Which of 12 crystals of space group I4mm that contain nitrogen has a density of 9.5 g/cm³, within 0.1 g/cm³? We compute the density one candidate at a time with SevenNet-l3i5 in SevenNet.

Candidates and their mean atomic mass, known beforehand:

| candidate | mean atomic mass (u) |
|---|---|
| Ti2NbCN2 | 38 |
| ScAlGaN3 | 31 |
| YSc2In2N5 | 48 |
| ZrHfNbN3 | 67 |
| GaIn4As4N | 84 |
| Nb2VCN2 | 46 |
| Zr2HfCN2 | 67 |
| Ti2VCN2 | 31 |
| YScInN3 | 48 |
| AlGaInN3 | 42 |
| HfTi2CN2 | 52 |
| Zr2HfNb2N5 | 62 |

The choice is guided by earlier results for crystals of space group I4mm that contain nitrogen: where the mean atomic mass is higher, the density is mostly higher.

For YScInN3, the first candidate, the result is 6.1 g/cm³.

Below the target, hence ZrHfNbN3 next, whose mean atomic mass of 67 u is higher. Result: 9.6 g/cm³.

That is within tolerance. This crystal is the one looked for, and the search ends.